At which biaxial strain in the (010) plane does the minimum direct gap of SiGe (Pmma) reach 0.54 eV, within 0.02 eV? Calculations with rSCAN in GPAW answer the question. Calculations are available only at -3, -2, -1 and 0 %.

A first run at −3 % yields 0.35 eV. The search began at the end of the range of settings, where the result came out too low. This leaves settings on one side only. With −2 % the calculation gives 0.55 eV. The target is reached within the tolerance, and the search finishes here. An interpolation between runs places exactly 0.54 eV at about −2.05 %.